Calculations with PBEsol in Quantum ESPRESSO 7.5, done one candidate at a time, are used to find which of 11 films that contain cadmium has an ionisation energy of 8.21 eV within 0.10 eV.

Below, the mean nearest-neighbour distance of each candidate is given as found in earlier calculations.

```
candidate,crystal structure,film,mean nearest-neighbour distance (Å)
Cd2PI(11-20),R3m,8.7 Å,2.56
SrCdF4(11-20),R-3m,5.9 Å,2.31
CdF2(111),fluorite,12.5 Å,2.34
CdZnS2(11-20),R3m,7.9 Å,2.33
ZnCdF4(010),Cmmm,14.0 Å,2.07
MgCd2S3(11-20),P3m1,6.1 Å,2.43
CdHgTeS(11-20),P3m1,4.4 Å,2.52
CdS(10-10),wurtzite,3.6 Å,2.44
V2CdO6(010),C2/m,5.3 Å,1.75
ZnCdHgSe3(11-20),P3m1,6.3 Å,2.50
CdHg4Te5(100),I-4m2,4.6 Å,2.75
```

Among films that contain cadmium, a larger mean nearest-neighbour distance has mostly gone with a lower ionisation energy in earlier results, and the search uses this to choose. For CdZnS2(11-20), the first candidate, the calculation gives 6.04 eV. Since the result falls short of the target, ZnCdF4(010) follows, its mean nearest-neighbour distance being smaller at 2.07 Å. The result is 8.14 eV. That value meets the target of 8.21 eV, so this crystal is the one looked for.